Task: find the biaxial strain in the (001) plane at which the volume per atom of Cr2FeAuO4 (C2/m) reaches 12.417 Å³, within 0.020 Å³. Each run calculates the volume per atom with MACE-MPA-0 in MACE 0.3.16. Only the settings 0, +1, +2 and +3 % are available for runs.

The search starts at 0 % with a result of 12.117 Å³.

With the value too low, the search moves toward +1 % because stretching a crystal usually gives it more volume. That run gives 12.260 Å³.

A straight line through the last two runs reaches the target at about +2.1 %. The nearest available setting, +2 %, gives 12.404 Å³.

This is within the tolerance, so the search ends.